Among 14 single layers, the aim is an electron affinity of 5.29 eV within 0.06 eV. Candidates are calculated one after another with r2SCAN+rVV10 in VASP. With PBE+D3(BJ), the crystal structures had been relaxed prior to the calculations reported here. Known values of band gap, from earlier calculations, are collected in the table below for all candidates.

| candidate | band gap (eV) |
|---|---|
| ZrHf3Se8 | 0.8 |
| HfBrN | 2.3 |
| PbI2 | 3.0 |
| Bi2Te3 | 1.4 |
| WS2 | 2.1 |
| ZrS2 | 1.4 |
| SiGe2P3 | 2.0 |
| ZrSnSe3S | 1.1 |
| TiBrN | 0.9 |
| ZrBrN | 1.9 |
| PtSnS4 | 1.4 |
| BiSb3Te6 | 1.0 |
| MoSeS | 1.8 |
| Hf3TeS5 | 0.2 |

Since earlier results for single layers show a smaller electron affinity mostly where the band gap is larger, the candidates are chosen with this in mind.

A first calculation, for HfBrN, yields an electron affinity of 4.24 eV. The next candidate, ZrSnSe3S, has a smaller band gap (1.1 eV), as the last result was too low. It gives 5.25 eV. That is close enough to 5.29 eV, so the search stops after two runs.